In this section I look for the biaxial strain in the (111) plane that brings the volume per atom of BaSrZr2O6 (Fm-3m) to 14.582 Å³, within 0.020 Å³, with calculations done in LAMMPS at the rigid-ion Morse level. Only the settings -0.8, 0, +0.8 and +1.6 % were available for the runs.

Starting at +1.6 %, the calculation returns 14.844 Å³. It is known that stretching a crystal usually gives it more volume. As the current value was too high, this pointed towards 0 %, and that run returned 14.586 Å³. As this falls within the allowed deviation from 14.582 Å³, the search stopped here, having taken two runs in total.